**Share of N replaced by C required for a given lattice parameter b of Ta2NbN3 (Cm)**

At which share of N replaced by C does Ta2NbN3 (Cm) attain a lattice parameter b of 2.9389 Å, within 0.0009 Å? The question was addressed by a series of PBEsol calculations in Quantum ESPRESSO 7.5. Only the settings 0, 5.56, 11.11 and 16.67 % can be used for the runs.

The search was started at 16.67 %, where a value of 2.9443 Å was obtained. A value that was too high was obtained with the first run, which used an extreme setting. Settings on one side only are left to be tried. 5.56 % was run next and yielded 2.9328 Å. A linear estimate from the last two results places the target near 11.5 %. The closest available setting is 11.11 %, which gave 2.9389 Å. This lies within the tolerance, and the search was completed.